Which pressure brings the volume per atom of B2SbAs (P-4m2) to 14.75 Å³, within 0.06 Å³? Calculations with PBEsol in Quantum ESPRESSO can answer this. No settings other than 0, 4, 8 and 12 GPa can be used for the runs.

At 0 GPa, the calculation gives 15.69 Å³.

At this point the result is too high. It is known that pressure lowers the volume per atom, so the search moves to 8 GPa. This gives 14.79 Å³.

With the result inside the tolerance, the search stops at this point.